## Tuning the ionisation energy of MgSiN2 (P3m1) by thickness of a film with (11-20) faces

The task is to find the thickness of a film with (11-20) faces at which MgSiN2 (P3m1) has an ionisation energy of 5.11 eV, within 0.02 eV. The runs use PBE in Quantum ESPRESSO 7.5. The set of possible settings is fixed. It consists of 4.7, 6.2, 7.8 and 9.3 Å.

The search begins at 6.2 Å, with a result of 4.98 eV. The result is below the target. To find the direction, a second run is made at 4.7 Å. Result: 5.12 eV. This lies within the tolerance. The search ends.